Our candidates are 13 crystals that contain zinc. The goal is a band gap of 7.2 eV, within 0.1 eV. Each calculation uses mBJ in VASP 6.6.1 and covers one crystal. The structures used here come from an earlier relaxation with PBEsol.

Here is the mean atomic mass of each candidate. These values are already known.

| candidate | structure | mean atomic mass (u) |
|---|---|---|
| ZnS | NiAs type | 48.72 |
| InGaZnO4 | R3m | 44.85 |
| Mg3ZnS4 | Cmmm | 33.32 |
| ZnS | R3m | 48.72 |
| Mg6ZnSe7 | R-3m | 54.57 |
| Mg3ZnSi2O8 | R-3m | 23.03 |
| Zn3Hg2SeS4 | Imm2 | 80.45 |
| MgZn3F8 | Immm | 31.04 |
| Mg2Zn3CdS6 | P3m1 | 45.79 |
| TiZnO3 | R3c | 32.25 |
| Zn2SeS | Cm | 60.45 |
| Hf2ZnHgO6 | R3 | 71.89 |
| Zn7Se6S | Imm2 | 68.82 |

Earlier results for crystals that contain zinc show that those with a higher mean atomic mass mostly have a smaller band gap. We use this to guide the choice. We start with InGaZnO4. The result is 2.9 eV. This is too low, so we go to a crystal with a lower mean atomic mass. That is MgZn3F8, with 31.04 u. Its result is 7.2 eV. This is the crystal we were looking for.